The question addressed here is which of 10 point defects in crystals that contain lithium reaches a change in volume per atom of 3.3 %, allowing a deviation of 0.1 %. Candidates were calculated singly with MACE-MPA-0 in MACE.

The following table lists the distance to the site's neighbours of each candidate, taken from earlier calculations.

| candidate | crystal structure | defect | mean distance to neighbours (Å) |
|---|---|---|---|
| RbLiTa2O6 | Pmm2 | 16.7% F | 2.315 |
| LiSiBO4 | I-4 | Zn-doped, cell of 35 atoms | 1.910 |
| LiScS2 | R-3m | P-doped, cell of 28 atoms | 2.589 |
| Li2TaNbO6 | R3 | Cd-doped, cell of 40 atoms | 2.340 |
| Li3PO4 | Pmn2_1 | N-doped, cell of 32 atoms | 1.598 |
| Li2Al3AgO6 | C2/m | Ga-doped, cell of 36 atoms | 2.018 |
| LiAgOs2O6 | R32 | C-doped, cell of 40 atoms | 2.104 |
| LiTlPd2 | I4/mmm | Pb-doped, cell of 32 atoms | 2.879 |
| LiTaO3 | R3c | S-doped, cell of 40 atoms | 2.352 |
| LiCo2 | P6_3/mmc | 12.5% Ni | 2.412 |

Earlier results for point defects in crystals that contain lithium show that those with a larger distance to the site's neighbours mostly have a smaller change in volume per atom. This tendency guides the choice of the next candidate.

The first candidate is Cd-doped Li2TaNbO6, whose change in volume per atom comes out as 2.9 %.

To raise the result, a candidate with a smaller distance to the site's neighbours is needed. RbLiTa2O6 with 16.7% F, at 2.315 Å, gives 3.3 %.

This is the crystal that was looked for, and the search concludes after two runs.